Here's the question. We have 14 crystals of three elements. Which one has a band gap of 5.53 eV, within 0.20 eV? We calculate the band gap with HSE06@PBE in GPAW, one candidate at a time. The geometries here were relaxed with r2SCAN first. These calculations used them as they were.

For each candidate we already know the mean atomic mass. Here it is:

```
candidate  structure  mean atomic mass (u)
Zn2CdO3         P3m1                 48.53
Si3GeO8         P3m1                 23.74
Y3AlO6            R3                 38.97
Zr3HfS8         C222                 59.05
Zn2CdO3           R3                 48.53
SiGeO4            Cc                 27.45
Lu3InO6           Pm                 73.57
Cd4Te3Se       P-43m                113.93
LaAlO3          Imma                 42.78
WBi2O6          Cmce                 77.53
Ba2ZrO4       I4/mmm                 61.41
K2Bi4S7         C2/c                 87.58
Na5LiC6         Imm2                 16.16
HfSnO4        P4/mmm                 60.20
```

For crystals of three elements, a higher mean atomic mass mostly goes with a smaller band gap. That is what earlier results show. So it guides our choice.

The first run is Lu3InO6, and it gives 3.99 eV.

Too low. So next we want a lower mean atomic mass. That's Zr3HfS8, at 59.05 u. It gives 1.41 eV.

With Zr3HfS8 we drifted away from the target. So there's more to it than the mean atomic mass. Let's continue. Since that falls short, we go for a lower mean atomic mass. Si3GeO8, with a mean atomic mass of 23.74 u, gives 6.71 eV.

Put a straight line through the last two results. It puts the target at a mean atomic mass of about 31.60 u. Of those left, SiGeO4 comes closest, at 27.45 u. It gives 6.62 eV.

The value is too high, so we move to a higher mean atomic mass. We take LaAlO3 (42.78 u) and get 5.48 eV.

That matches 5.53 eV. This is the one. It took five runs.